**Finding the biaxial strain in the (0001) plane at which Nb2TeSe3 (P3m1) reaches a target mean nearest-neighbour distance**

Question: at which biaxial strain in the (0001) plane does the mean nearest-neighbour distance of Nb2TeSe3 (P3m1) reach 2.6317 Å, within 0.0010 Å? Calculations with PBE+D3(BJ) in VASP 6.6.1 answer it. Runs are possible only at -2, -1, 0, +1 and +2 %.

Starting at 0 %, the calculation returns 2.6254 Å. Because stretching a crystal usually moves its atoms apart, a value that is too low calls for a step toward +1 %. That run yields 2.6322 Å. This lies within the tolerance, so the search ends after two runs.